This section finds the biaxial strain in the (0001) plane at which the minimum direct gap of ZnSiN2 (R3m) comes to 2.28 eV, within 0.01 eV, using calculations with HSE06@PBE in GPAW 26.7.0. The geometries come from an earlier relaxation with PBEsol. Calculations are available only at -2.4, -1.6, -0.8 and 0 %.

At 0 %, the first calculation gives 2.20 eV.

At the first setting, which lies at the edge of the range, the value was too low. The search continues on the only side left, with −1.6 %, and the result is 2.33 eV.

On a straight line through the last two runs, the target falls at roughly −0.98 %. The next run is therefore at −0.8 %, which gives 2.28 eV.

The target is reached within the tolerance, and the search finishes here.